For N (Immm), the aim is a density of 1.533 g/cm³, within 0.030 g/cm³. The pressure is varied, and each setting is calculated with rev-vdW-DF2 in Quantum ESPRESSO. No settings other than 0, 1.5, 3 and 6 GPa can be run.

The search begins at 0 GPa, which yields 1.066 g/cm³. So far the value is too low. The relevant fact is that pressure raises the density. Accordingly, 3 GPa is tried next. Its result is 1.522 g/cm³. This meets the target of 1.533 g/cm³ within the tolerance. Two runs were needed in total.